**Which share of In replaced by Al puts the mean nearest-neighbour distance of GaInAs2 (P3m1) where we want it**

The question is at which share of In replaced by Al the mean nearest-neighbour distance of GaInAs2 (P3m1) reaches 2.453 Å, within 0.002 Å. I answered it with PET-OMAD-S+D3(BJ) calculations in UPET. You can't pick an arbitrary value here. Runs are possible only at 0, 33.3, 66.7 and 100 %.

I started at 0 %, which gives 2.478 Å. Too high on the first try, and that try was already at one end of the range. So the remaining candidates all lie on one side, and the next run uses 66.7 %, giving 2.441 Å. Fitting a straight line to the last two runs suggests 45 %. The closest setting on offer is 33.3 %, and the result is 2.453 Å. That meets the target within the tolerance, and the search ends here.